Which crystal should we pick? The candidates are 9 crystals that contain gallium. The goal is an elastic constant C12 of 48.5 GPa, within 2.0 GPa. We compute the elastic constant C12 of each candidate separately, with WC in GPAW.

Each candidate's mean nearest-neighbour distance is known from earlier calculations. The table lists them.

| candidate | mean nearest-neighbour distance (Å) |
|---|---|
| GaAs (wurtzite) | 2.461 |
| GaN (rock salt) | 2.124 |
| GaB3P4 (P-43m) | 2.049 |
| GaP (wurtzite) | 2.371 |
| Ga5As4P (I-4) | 2.421 |
| LaAlGa (P-6m2) | 2.790 |
| AlGaB2As4 (P-42m) | 2.214 |
| GaBP2 (P-4m2) | 2.112 |
| GaAlSb2 (P-4m2) | 2.653 |

Among crystals that contain gallium, a larger mean nearest-neighbour distance mostly goes with a lower elastic constant C12. This guides our choice.

Candidate one is GaN, with a result of 168.1 GPa. Too high, so the next pick has a larger mean nearest-neighbour distance. That is LaAlGa, at 2.790 Å, and it comes out at 40.6 GPa. With the result below the target, the search moved to GaAlSb2, whose mean nearest-neighbour distance is smaller at 2.653 Å, and obtained 22.3 GPa. GaAlSb2 did not behave as the rule of thumb predicts. Its result lies further from the target. So more than the mean nearest-neighbour distance is at play. On to the next step. To bring the value up, the next candidate has a smaller mean nearest-neighbour distance: GaAs (2.461 Å). The result is 47.4 GPa. That is our crystal. In total we made four runs.